A sequence of runs with rVV10 in the unnamed code is carried out to identify the share of Si replaced by Zr at which the mean nearest-neighbour distance of SiS2 (CdI2 type) equals 2.419 Å within 0.010 Å. The settings considered here are restricted to 0, 25, 50, 75 and 100 %.

Starting at 100 %, the calculation gives 2.588 Å.

Since the result at the outermost setting already exceeded the target, only settings on one side were left. The calculation was then repeated with 50 %, which gave 2.421 Å. With this value, the target of 2.419 Å is met within the tolerance, so the search was ended after two runs.